VAg4O4 (I-4): setting the density by changing the biaxial strain in the (100) plane

This search looks for the biaxial strain in the (100) plane at which the density of VAg4O4 (I-4) comes to 7.007 g/cm³, within 0.004 g/cm³. Each run uses PBEsol in Quantum ESPRESSO. Only the values -0.5, 0, +0.5 and +1 % can be sampled in the calculations.

We start at 0 %. The result is 7.033 g/cm³.

The value so far is too high. We know that stretching a crystal usually lowers its density. The next run therefore used +0.5 %. It gave 7.004 g/cm³.

The value is within the tolerance. No further runs are needed. The search took two runs.